We searched for the pressure that brought the lattice parameter c of CaAl2SnO6 (R32) to 12.531 Å, within 0.040 Å, using CHGNet 0.3.0+D3(BJ) calculations performed with the chgnet package. The grid of settings comprised 0, 5, 10 and 15 GPa only.

The first run, at 0 GPa, gave 12.787 Å. The result was too high. It is known that pressure usually shortens the lattice parameters. The search therefore moved to 5 GPa, and this run gave 12.606 Å. The change was in the right direction but insufficient. Continuing to 10 GPa gave 12.428 Å. Although the target of 12.531 Å fell between the results of the adjacent settings 5 GPa and 10 GPa, neither was within the tolerance. The nearest result was 12.606 Å, obtained with 5 GPa. Interpolating linearly gave an estimate of about 7.1 GPa for the target.

Each calculation reported in this section appears in the table below, in the order in which it was run.

\begin{tabular}{lr}
\hline
pressure (GPa) & c (Å) \\
\hline
0 & 12.787 \\
5 & 12.606 \\
10 & 12.428 \\
\hline
\end{tabular}